We seek the strain along [001] under uniaxial stress at which ZrTiO4 (I-4m2) attains a volume per atom of 12.69 Å³ to within 0.02 Å³, determining it through rigid-ion Morse calculations in LAMMPS. Because runs can be performed only at -3, -1.5, 0, +1.5 and +3 %, the discussion that follows is confined to these settings.

The first run, at 0 %, gives 12.91 Å³.
The result so far was too high, and since stretching a crystal usually gives it more volume, the next run used -1.5 %, which gave 12.81 Å³.
The last two results, joined by a straight line, point to a setting of about -3.3 %. The nearest one, -3 %, gives 12.70 Å³.
This lies within the tolerance, and the search ended there.